The question addressed here is which biaxial strain in the (0001) plane yields a static permittivity of 10.69 for GaN (wurtzite), within 0.04. It is answered by PBE calculations in the unnamed code. The settings accessible to the calculations are restricted to -1.5, -0.75, 0, +0.75 and +1.5 %.

The initial run is performed at 0 % and gives 10.88. With the value too high and the direction of change not yet known, a second setting, +1.5 %, is tried. This gives 11.34. The straight line through the two latest values crosses the target at roughly -0.62 %. Accordingly, -0.75 % is chosen as the nearest available setting, and 10.68 is obtained. The result therefore agrees with the target of 10.69 within the tolerance, so no further runs were made. In total, three runs were required.